The aim is to find, among 13 films with (11-20) faces, one with an ionisation energy of 4.9 eV (tolerance 0.1 eV). Each candidate is calculated in turn with PBE in VASP. Each candidate's band gap, from earlier calculations:

| candidate | crystal structure | film | band gap (eV) |
|---|---|---|---|
| MgCdTe2(11-20) | P3m1 | 4.6 Å | 2.543 |
| LiCuCl2(11-20) | P3m1 | 5.8 Å | 2.455 |
| HfSiC2(11-20) | P6_3mc | 6.6 Å | 0.932 |
| Ga2InBiAs2(11-20) | P3m1 | 4.3 Å | 1.211 |
| Ga2BiP(11-20) | R3m | 8.4 Å | 0.655 |
| LiAlS2(11-20) | R3m | 5.7 Å | 2.059 |
| Y2ScInN4(11-20) | R-3m | 5.1 Å | 0.328 |
| InAlSb2(11-20) | R3m | 9.1 Å | 0.859 |
| AlGa4Sb5(11-20) | R3m | 4.4 Å | 1.010 |
| Y2Ni2BiSb(11-20) | R3m | 4.5 Å | 0.330 |
| CaGaGeH(11-20) | P3m1 | 6.2 Å | 0.418 |
| Zn5Te2Se2S(11-20) | R3m | 4.1 Å | 2.444 |
| AlInO3(11-20) | R3c | 7.8 Å | 1.687 |

For films with (11-20) faces, earlier results mostly pair a larger band gap with a higher ionisation energy, and this guides the search.

We start with MgCdTe2(11-20), which gives 5.8 eV. Since the value is too high, we pick AlInO3(11-20) with its smaller band gap (1.687 eV) and obtain 6.5 eV. Contrary to the rule of thumb, AlInO3(11-20) moved the result away from the target. The band gap alone does not decide, and the search continues. Since the value is too high, we pick Y2Ni2BiSb(11-20) with its smaller band gap (0.330 eV) and obtain 3.5 eV. A linear estimate from the last two results points to a band gap near 0.963 eV, so we take HfSiC2(11-20) (0.932 eV), the nearest remaining, and get 3.7 eV. Too low. Next is Ga2InBiAs2(11-20), with the larger band gap of 1.211 eV, giving 4.9 eV. That is within tolerance. This crystal is the one looked for, and the search ends.